The task was to find, by calculation with GLLB-SC in GPAW 26.7.0, the biaxial strain in the (001) plane at which ZnTe (zinc blende) has a minimum direct gap of 1.771 eV within 0.006 eV. I should mention that the geometries were relaxed with PBE before these calculations were done. I should say that runs are possible at -0.75, 0, +0.75 and +1.5 % and at nothing in between.

The first run was at 0 %, with a result of 1.756 eV. That is too low, and from one run alone it isn't clear which way to go, so the second run was at +1.5 %. It gave 1.573 eV.

That step went the wrong way, so the next run was at -0.75 %, on the other side. It gave 1.770 eV. This result is close enough to 1.771 eV, so no further runs are needed. The search took three runs in total.